For W3MoSe3S5 (Pm), the task is to find the pressure at which the effective hole mass comes to 0.65 mₑ, give or take 0.01 mₑ. The runs were done with LDA in GPAW with local orbitals. The structures were not relaxed with the same method. That step had been done with rev-vdW-DF2 beforehand. Keep in mind that we can only run the calculations at 0, 2, 4, 6 and 8 GPa, so the answer has to be one of those settings.

I started at 0 GPa, which gives 0.80 mₑ. Starting at an extreme setting has a useful consequence here: the value was too high, so every remaining candidate lies on the same side. The next run used 2 GPa and returned 0.73 mₑ. A linear estimate from the last two runs suggests 4.3 GPa. I ran the nearest available setting, 4 GPa, and got 0.68 mₑ. A straight line through the last two runs reaches the target at about 5.2 GPa. The nearest setting available is 6 GPa, which gives 0.65 mₑ. This is close enough to the target of 0.65 mₑ, and the search ends after four runs.